At which strain along [001] under uniaxial stress does the volume per atom of Ba3SrO4 (Pm-3m) reach 20.64 Å³, within 0.02 Å³? Calculations with PBE in Quantum ESPRESSO answer this. Runs can only be done at 0, +1.5, +3 and +4.5 %. Nothing in between is available.

We start at +4.5 % and obtain 21.09 Å³. So far the result is too high. It is known that stretching a crystal usually gives it more volume. This points to +1.5 % as the next setting, and it gives 20.77 Å³. A straight line through the last two runs reaches the target at about +0.3 %. The nearest available setting is 0 %, which gives 20.63 Å³. This lies within the tolerance, and the search ends.